The question here is at which share of Te replaced by I the lattice parameter a of HgTe (zinc blende) reaches 6.6025 Å, within 0.0070 Å. We answer it with PBEsol calculations in CP2K. The available settings are limited to 0, 6.25, 12.5 and 25 %.

Our first try is at 6.25 %, which gives 6.6166 Å.

That is too high, and a single run doesn't tell us which way to go, so a second run is made at 0 %. It gives 6.5792 Å. Here the search finds no suitable setting. Neighbours 0 % and 6.25 % give results on either side of 6.6025 Å, and both are outside the tolerance. The best we can do is 6.25 %, at 6.6166 Å. Interpolating in a straight line between the two results, the target would be reached at about 3.9 %.